### Picking a crystal from the crystals that contain hafnium by its density of states near the Fermi level

I am searching 12 crystals that contain hafnium for a density of states near the Fermi level of 0.780 states/eV per atom, within 0.040 states/eV per atom, calculating one candidate at a time with PBEsol in GPAW. Listing the volume per atom of each candidate, taken from calculations done before:

| candidate | structure | volume per atom (Å³) |
|---|---|---|
| HfPtSi4 | Amm2 | 15.1 |
| HfVWC3 | P3m1 | 10.4 |
| HfTiGe2 | P4/mmm | 18.3 |
| HfNb3Si4 | Pmmm | 15.8 |
| HfTa3 | P-6m2 | 18.8 |
| HfTiCu3 | P4mm | 14.4 |
| ZrHf2MoN4 | P3m1 | 11.4 |
| HfCd2 | cubic Laves | 20.0 |
| LuZrHf2 | Pmm2 | 22.9 |
| HfTaAlC | P-3m1 | 15.2 |
| Hf3Ru3BiAs2 | P3 | 17.1 |
| HfTiC2 | P3m1 | 13.3 |

I go by a trend among crystals that contain hafnium: a larger volume per atom usually comes with a higher density of states near the Fermi level.

First run: HfTiGe2, with a density of states near the Fermi level of 0.294 states/eV per atom. The result is below the target, so I picked LuZrHf2, with a larger volume per atom of 22.9 Å³. Result: 0.782 states/eV per atom. Good enough: this crystal meets the target, and it took two runs.